Using VASP 6.6.1 with PBEsol, we search for the pressure at which the mean nearest-neighbour distance of Hf5MoC4 (P-3m1) equals 2.1967 Å within 0.0010 Å. The runs are restricted to 0, 2, 4, 6 and 8 GPa, and no other settings can be used.

A first run at 0 GPa yields 2.2014 Å. At this stage the value is too high. We know that pressure usually brings the atoms closer together, so we move to 4 GPa and obtain 2.1909 Å. From a straight line through the two most recent points, the target lies near 1.8 GPa. At 2 GPa, the nearest available setting, the result is 2.1961 Å. The target of 2.1967 Å is met within the tolerance, and the search ends here.